## Locating a crystal with a given ionisation energy among films with (100) faces that contain oxygen

The task is to find, among 11 films with (100) faces that contain oxygen, one with an ionisation energy of 5.565 eV within 0.200 eV. Candidates are calculated one after another using r2SCAN in VASP.

From previous calculations we already know the band gap of each candidate. These values are collected in the following table.

| candidate | crystal structure | film | band gap (eV) |
|---|---|---|---|
| SiGeO4(100) | Cmmm | 6.1 Å | 4.0 |
| CaSO4(100) | Cmcm | 3.5 Å | 5.9 |
| Sr2MgWO6(100) | I4/m | 5.6 Å | 3.1 |
| MgSb2O6(100) | P4_2/mnm | 9.5 Å | 2.3 |
| PbHBrO(100) | Pnma | 10.9 Å | 3.3 |
| LaZnSbO(100) | P4/nmm | 6.3 Å | 0.3 |
| BSbO4(100) | I-4 | 12.0 Å | 2.9 |
| KAg2AsO4(100) | I-42m | 14.7 Å | 0.9 |
| TaAlO4(100) | C2/m | 11.6 Å | 4.4 |
| SrHfO3(100) | Pnma | 5.8 Å | 3.7 |
| ZnSn2O3(100) | C2/m | 4.4 Å | 1.0 |

Among films with (100) faces that contain oxygen, a larger band gap has mostly gone with a higher ionisation energy in earlier results. This helps us decide which candidate to try. The search begins with LaZnSbO(100), for which the result is 2.942 eV. This is too low, so the next candidate should have a larger band gap: BSbO4(100), with 2.9 eV. It gives 6.728 eV. A straight line through the last two results puts the target at a band gap of about 2.1 eV. Of the remaining candidates, MgSb2O6(100) comes nearest (2.3 eV), and it gives 8.596 eV. This result for MgSb2O6(100) goes against the rule of thumb, moving away from the target. The band gap is evidently not the only factor, so the search goes on. Since the value is too high, we try KAg2AsO4(100), whose band gap is smaller at 0.9 eV. The result is 5.436 eV. This is the crystal we were looking for, so the search stops here.